### Target effective hole mass for MgZn4O5 (I-4m2) and the biaxial strain in the (110) plane that yields it

For MgZn4O5 (I-4m2), the biaxial strain in the (110) plane is changed until the effective hole mass comes to 0.518 mₑ, within 0.004 mₑ. Method: PBEsol. Program: VASP. Runs are available only at 0, +1, +2 and +3 %.

Starting at 0 % gives 0.600 mₑ. The first run used the setting at the end of the range, and its value was too high. Only settings on one side remain. The next run uses +2 % and gives 0.534 mₑ.

The last step went the right way, but not far enough. The next run is at +3 %, further on. It gives 0.516 mₑ. This is within the tolerance. The search ends. An interpolation between the runs puts exactly 0.518 mₑ at about +2.89 %.